We look for a crystal among 14 crystals that contain fluorine with a mean nearest-neighbour distance of 2.2602 Å. A deviation of up to 0.0100 Å is accepted. Each candidate is calculated separately with SIESTA 5.4.2 at the PBE+U level. The mean atomic mass is already known for every candidate. It is listed below.

```
candidate         structure  mean atomic mass (u)
Cs2CuSbF6            P4/mmm                    57
RbKNiF6               F-43m                    33
K2NiF6                Fm-3m                    28
CsNaMnF6              F-43m                    36
KZnF3      cubic perovskite                    32
HfNF           half-Heusler                    70
Rb3YF6               I4/mmm                    46
HfNiF6                Fm-3m                    44
CsMgF3     cubic perovskite                    43
ZrNF           half-Heusler                    41
MnNiF4                 Cmmm                    32
CoF2                 rutile                    32
K2MnF4               I4/mmm                    30
LiFeF4             I4_1/amd                    23
```

Earlier results for crystals that contain fluorine show a trend. Those with a higher mean atomic mass mostly have a larger mean nearest-neighbour distance. We use this to guide the choice.

The search begins with LiFeF4, which gives 1.8762 Å. This is too low. So we pick a crystal with a higher mean atomic mass: Rb3YF6, at 46 u. It gives 2.3348 Å. This is too high. So we pick a crystal with a lower mean atomic mass: ZrNF, at 41 u. It gives 2.2597 Å. This crystal meets the target of 2.2602 Å within the tolerance. We stop here, after three runs.